The aim of this search is to find the biaxial strain in the (001) plane at which the density of InPd (CsCl type) reaches 9.99 g/cm³, within 0.01 g/cm³. Each run is a PBE calculation in CP2K. Calculations are possible at 0, +1, +2 and +3 %. Settings in between these values are not covered.

The starting point is 0 %, and the result there is 10.06 g/cm³.

A result that is too high can be corrected with a known relation, namely that stretching a crystal usually lowers its density. Following it, the search continues at +2 %, which gives 9.95 g/cm³.

A straight line through the last two runs reaches the target at about +1.3 %. The nearest available setting is +1 %, which gives 10.01 g/cm³.

At this point the search stops with no match. The results for +1 % and +2 % enclose the target of 9.99 g/cm³, but both lie outside the tolerance, and no setting exists between them. The closest result belongs to +1 %, which gives 10.01 g/cm³. A straight line through the two results meets the target at about +1.3 %.

Here is the complete set of runs from this workflow, arranged by the order of execution.

```
strain (%)  density (g/cm³)
0                     10.06
2                      9.95
1                     10.01
```